Which of 11 crystals that contain chromium has a net spin moment per atom of 0.59 μB, within 0.03 μB? We calculate the net spin moment per atom for one candidate at a time, using rVV10 in VASP 6.6.1.

Earlier calculations give the volume per atom of each candidate. The table below lists these values.

| candidate | volume per atom (Å³) |
|---|---|
| CrAlCl2O2 (Pmm2) | 15.578 |
| CrBr2 (C2/m) | 27.211 |
| CrB2 (P6/mmm) | 7.702 |
| CrCoCuS4 (P222) | 20.095 |
| VCrTe4 (P-3m1) | 26.733 |
| CrTe2 (CdI2 type) | 26.795 |
| MnCrAl2Cl4O4 (Fmm2) | 15.668 |
| CrBr3 (R-3) | 26.854 |
| TiCrI6 (R3) | 35.100 |
| CrSBr (Pmmn) | 22.526 |
| CrI3 (R-3) | 34.393 |

Earlier results for crystals that contain chromium show that those with a larger volume per atom mostly have a larger net spin moment per atom. We use this to guide the choice.

1. The search opens with CrTe2, whose net spin moment per atom turns out to be 0.82 μB.
2. That is too high, so next we pick a crystal with a smaller volume per atom: CrSBr, at 22.526 Å³. It gives 1.00 μB.
3. This is a setback. CrSBr lands further from the target, contrary to the rule of thumb, which shows that the volume per atom is not the only factor. We keep searching. We are above the target, so the next crystal should have a smaller volume per atom. CrAlCl2O2 fits, with 15.578 Å³, and gives 0.50 μB.
4. Following the straight line through the last two results leads to a volume per atom near 16.829 Å³. The best match left is MnCrAl2Cl4O4, at 15.668 Å³. Its value is 0.58 μB.

We are now within the tolerance, so this is the crystal the search was meant to find.